At which strain along [010] under uniaxial stress does the transverse strain of TiO2 (C2/m) come to −0.258 %? The answer is found by calculations with PBEsol in VASP. A deviation of up to 0.050 % is accepted. Runs are possible only at the following settings: -1.5, -0.75, +0.75 and +1.5 %.

Run one uses −1.5 %. It yields 0.481 %. The current value is too high. It is known that a crystal that is stretched in one direction usually shrinks across it. The search therefore moves to −0.75 %, which gives 0.235 %.

A straight line through the last two runs reaches the target at about +0.75 %. The nearest available setting is +0.75 %. The run at +0.75 % gives −0.228 %. This meets the tolerance. The workflow ends the search.